Finding the strain along [100] under uniaxial stress that gives CoNi2Pd (C2/m) a target density

I look for the strain along [100] under uniaxial stress that gives CoNi2Pd (C2/m) a density of 9.597 g/cm³, within 0.009 g/cm³. Method: PBE, run in VASP 6.6.1. The available settings are -1, 0, +1 and +2 %, and nothing in between.

At 0 % the result is 9.668 g/cm³. Current result: too high. Because stretching a crystal usually lowers its density, the next setting is +2 %. It gives 9.580 g/cm³. Bracketed by 0 % and +2 %. I try +1 %, which lies between, and get 9.624 g/cm³. The search ends without a match. +1 % and +2 % are neighbouring settings whose results bracket 9.597 g/cm³, yet both miss the tolerance. I keep +2 % as the closest, at 9.580 g/cm³. Interpolating linearly, 9.597 g/cm³ would be reached at about +1.6 %.